# Finding the biaxial strain in the (0001) plane at which AlN (wurtzite) reaches a target mean nearest-neighbour distance

The question is at which biaxial strain in the (0001) plane the mean nearest-neighbour distance of AlN (wurtzite) reaches 1.9021 Å, within 0.0009 Å. We answer it with PBE calculations in VASP. The settings we can actually compute are -1.5, -1, -0.5 and 0 %, and no others.

The first calculation is at -1.5 %, and it gives 1.8840 Å. So far the result is too low. The physics helps here: stretching a crystal usually moves its atoms apart. Following that, we run -0.5 % and obtain 1.8957 Å. Drawing a line through the last two points puts the target near +0.05 %. We take 0 %, the closest option, and get 1.9016 Å. That is within the tolerance, so the search stops here.

All the runs so far appear below, from first to last.

```
strain (%),mean nearest-neighbour distance (Å)
-1.5,1.8840
-0.5,1.8957
0,1.9016
```